### Searching crystals of space group C2/m that contain nickel for a target density of states near the Fermi level

One candidate at a time, PBE calculations in the unnamed code give the density of states near the Fermi level of 8 crystals of space group C2/m that contain nickel, with the aim of reaching 0.9 states/eV per atom within 0.1 states/eV per atom. The following table lists the candidates and their mean atomic masses, which are already known.

| candidate | mean atomic mass (u) |
|---|---|
| CoNi2Pt | 93 |
| Ni2AgAu | 106 |
| FeNi | 57 |
| FeNiPd2O4 | 49 |
| FeNi6Os | 75 |
| Ni3Ru4 | 83 |
| NiPt | 127 |
| Fe2NiPt | 91 |

Among crystals of space group C2/m that contain nickel, a higher mean atomic mass has mostly gone with a higher density of states near the Fermi level in earlier results, and the search uses this as a guide.

For the first candidate, CoNi2Pt, the calculated density of states near the Fermi level is 1.3 states/eV per atom. The result is too high. Turning to a lower mean atomic mass, the next candidate is FeNi (57 u), which gives 0.9 states/eV per atom. The crystal therefore meets the condition, and no further candidates need to be checked.